Calculations with PBEsol in Quantum ESPRESSO, done one candidate at a time, are used to find which of 14 crystals that contain magnesium has a density of 5.26 g/cm³ within 0.20 g/cm³. Each candidate's mean atomic mass, known beforehand, is given in the following table.

| candidate | structure | mean atomic mass (u) |
|---|---|---|
| Y4Mg2Ni2CuAg | Amm2 | 69.3 |
| Mg2Cu3O5 | Imm2 | 31.9 |
| MgAu2SiSe3S | Cm | 89.4 |
| Mg2GeO4 | I-42d | 26.5 |
| MgAgAuSn | F-43m | 112.0 |
| MgGeAs2 | R-3m | 61.7 |
| MgHgSnSe2S2 | C2 | 80.8 |
| Y2MgNiAg | Cmmm | 73.7 |
| Ca2MgPN | P4/mmm | 29.9 |
| MgCoNi2C | P4/mmm | 42.5 |
| MgZn4Te3Se2 | I-4m2 | 82.7 |
| Mg2SO | P4/mmm | 24.2 |
| MgZn3S4 | Pm-3m | 43.6 |
| Mg3SeO2 | P-3m1 | 30.6 |

For crystals that contain magnesium, earlier results show that the density is mostly higher where the mean atomic mass is higher. This rule guides which candidate comes next. MgHgSnSe2S2 comes first. Its density is 5.03 g/cm³. The value is below the target. A candidate with a higher mean atomic mass, MgZn4Te3Se2 at 82.7 u, gives 5.19 g/cm³. Here the crystal that was looked for is found, and no further candidates are needed.